Goal: find, among 9 crystals that contain silicon, a crystal with a mean nearest-neighbour distance of 1.8576 Å, within 0.0300 Å. We run SevenNet-0 in SevenNet on one candidate at a time.

What we do know up front is the mean atomic mass of every candidate:

| candidate | mean atomic mass (u) |
|---|---|
| WSiC2 (P3m1) | 58.99 |
| SiC (Cm) | 20.05 |
| Si9C (I-4) | 26.48 |
| Ta3Al2Si2C3 (R3m) | 68.90 |
| NbVSi4 (C2/m) | 42.70 |
| WSi3C4 (P3m1) | 39.52 |
| ZrPtRuSi2 (I-4m2) | 88.71 |
| SiGe2Sn (P3m1) | 73.01 |
| HfCo2PdSi4 (Pm) | 64.39 |

So to pick the next candidate, we lean on what earlier results show for crystals that contain silicon: those with a higher mean atomic mass mostly have a larger mean nearest-neighbour distance. Our first calculation is for HfCo2PdSi4, and it gives 2.3766 Å. The value being too high, the search turns to Si9C, which has a lower mean atomic mass (26.48 u). Its calculated value is 2.1519 Å. Too high. Next is SiC, whose mean atomic mass is lower at 20.05 u, and it gives 1.7933 Å. If you put the results so far next to the rule that guided the search, the window for mean atomic mass is 20.05 u to 26.48 u. That's where the crystal we're after should be. The trouble is that none of the remaining candidates lands there. Our nearest result is for SiC: 1.7933 Å.